At what strain along [0001] under uniaxial stress does InAlN2 (P3m1) have a uniaxial stress of 4.380 GPa, within 0.500 GPa? r2SCAN runs in VASP are used to find out. Runs are possible only at -1.5, -0.75, +0.75 and +1.5 %.

A first calculation at −0.75 % returns −2.254 GPa.

Current value: too low. It is known that more stretching needs more tensile stress. Accordingly, +0.75 % comes next and gives 2.275 GPa.

The last two results, joined by a straight line, point to about +1.45 %. At +1.5 %, the closest setting, the value is 4.564 GPa.

That is within the tolerance of the target, so the search ends.